This section looks for the pressure that gives MgScSe2I (I-4m2) a volume per atom of 27.6 Å³, allowing a tolerance of 0.2 Å³. The calculations were carried out with r2SCAN in GPAW. For this part of the report, the only settings that could be modelled were 0, 1.5, 3, 4.5 and 6 GPa.

Starting at 0 GPa gives a value of 29.7 Å³.

It is known that pressure lowers the volume per atom. As the result up to this point was too high, this pointed towards 3 GPa, which gave 27.9 Å³.

The value moved towards the target without reaching it, so 4.5 GPa was tried next and gives 27.1 Å³.

No setting gave a result within the tolerance. The target of 27.6 Å³ lies between the results for 3 GPa and 4.5 GPa, which are neighbouring settings, but neither is close enough. The nearer of the two is 3 GPa, with 27.9 Å³, and a straight line between the two results reaches the target at about 3.6 GPa.